For ZrTi3N4 (Cmmm), which share of N replaced by O brings the lattice parameter c to 3.0723 Å, within 0.0010 Å? We calculate it with r2SCAN, using VASP. Any run has to use one of 0, 6.25, 12.5 and 25 %. Settings in between are not available.

The first run, at 25 %, gives 3.0909 Å. The first run used an end of the available range and gave a value above the target. Only settings on one side remain, so 6.25 % is run next. It gives 3.0762 Å. A linear estimate through the last two runs points to about 1.3 %. We run the nearest setting, 0 %, and obtain 3.0717 Å. The result matches 3.0723 Å within the tolerance, which ends the search after three runs.